Task: find the pressure that gave CoPdPtSi3 (P4mm) a change in volume per atom of -7.160 %, to within 0.300 %. The calculations were done with PET-OMat-S in UPET. Calculations were limited to the settings 5, 10, 15 and 20 GPa.

At 5 GPa, the first calculation gave -2.717 %.
With the first run at the end of the available range and its result too high, every remaining candidate lay on one side. We took 10 GPa next and obtained -5.039 %.
According to a straight line through the two latest points, the target lay near 14.6 GPa. A run at 15 GPa, as close to this as possible, gave -7.071 %.
The value was within the tolerance of the target, which ended the search.